The question here is at which pressure the lattice parameter b of WMoS4 (Pmma) reaches 3.149 Å, to within 0.002 Å. We answer it with r2SCAN+rVV10 calculations in the unnamed plane-wave code. The calculations can only be run at the following settings: 0, 1, 2, 3 and 4 GPa.

A first run at 0 GPa returns 3.172 Å. The result so far is too high. Since pressure usually shortens the lattice parameters, the next setting should lie on the side that corrects this, so we ran 2 GPa, which gave 3.156 Å. Assuming the result changes linearly through the last two runs, the target lies at about 2.9 GPa. Using the nearest possible setting, 3 GPa, we obtain 3.149 Å. The value is within the tolerance, which completes the search after three runs.